A target ionisation energy for GaInP2 (Pmn2_1) and the thickness of a film with (100) faces that yields it

This search concerns GaInP2 (Pmn2_1). We want its ionisation energy to come to 5.533 eV, within 0.010 eV, by choosing the thickness of a film with (100) faces. Each setting is calculated with PBEsol in Quantum ESPRESSO 7.5. Only a fixed set of settings is available. These are 4, 6, 8 and 10 Å.

A first run at 8 Å gives 5.317 eV. The result is below the target. We do not yet know the direction. A second run at 4 Å gives 5.528 eV. The tolerance is met. The search took two runs in total.